Dependence of the density of MgCu2SiO4 (P-3m1) on pressure

The target is a density of 4.88 g/cm³ ± 0.01 g/cm³ for MgCu2SiO4 (P-3m1). The pressure is varied, and each setting is evaluated with rigid-ion Morse in LAMMPS. No settings other than 0, 3, 6 and 9 GPa are accessible in the calculations.

Starting at 0 GPa gave 4.60 g/cm³.

As the result is too low and pressure raises the density, the search was moved accordingly. With 6 GPa, 4.79 g/cm³ was obtained.

A straight line through the last two runs reaches the target at about 8.8 GPa. The nearest available setting, 9 GPa, gave 4.88 g/cm³.

The required value of 4.88 g/cm³ is reproduced within the tolerance. No further settings were tried.

The following table collects every run described in this section, ordered as they were made.

```
pressure (GPa)	density (g/cm³)
0	4.60
6	4.79
9	4.88
```